Runs with r2SCAN in GPAW 26.7.0 are used to pin down the biaxial strain in the (0001) plane at which the band gap of GeTe (R3m) equals 0.636 eV, to within 0.020 eV. Only -2.4, -1.2, 0, +1.2 and +2.4 % are on offer as run settings.

A first calculation at 0 % comes out at 0.568 eV. As the value is too low and a single run gives no direction, the next run is at −2.4 %. It comes out at 0.309 eV. The last step went the wrong way, so the next run is at +1.2 %, on the other side. It gives 0.646 eV. That is near enough to 0.636 eV. Search finished after three runs. An interpolation between the runs suggests that 0.636 eV itself would come at roughly +1.05 %.

Summary of the runs, in chronological order:

\begin{tabular}{lr}
\hline
strain (\%) & band gap (eV) \\
\hline
0 & 0.568 \\
-2.4 & 0.309 \\
1.2 & 0.646 \\
\hline
\end{tabular}